To find which of 11 crystals that contain antimony has a minimum direct gap of 0.52 eV within 0.03 eV, I calculated the candidates one by one using SIESTA 5.4.2 at the vdW-DF-cx level. The table below lists the volume per atom of each candidate, taken from earlier calculations.

| candidate | volume per atom (Å³) |
|---|---|
| Al3SbAs2 (P3m1) | 25.571 |
| Bi3SbTe6 (R3m) | 34.326 |
| GaAlSb2 (Cm) | 29.721 |
| AlGa2Sb3 (Imm2) | 29.674 |
| Al4SbAs2P (R3m) | 24.348 |
| BiSbTe3 (P2/m) | 33.534 |
| K3Sb (P6_3/mmc) | 42.279 |
| TaPb2SbO6 (Pmm2) | 16.128 |
| AlCdSbSe (R3m) | 29.203 |
| ScNiSb (half-Heusler) | 18.610 |
| Ca3SbAs (Pmm2) | 35.456 |

Earlier results for crystals that contain antimony show that those with a larger volume per atom mostly have a smaller minimum direct gap, and I used this to guide the choice. I began with TaPb2SbO6, which gave 0.99 eV. The value was too high. Al4SbAs2P has a larger volume per atom (24.348 Å³) and gave 0.83 eV. I estimated the required volume per atom at about 40.274 Å³ with a straight line through the last two points. K3Sb, at 42.279 Å³, was the closest match left and gave 0.52 eV. With this result inside the tolerance, this crystal is the one sought, found after three runs.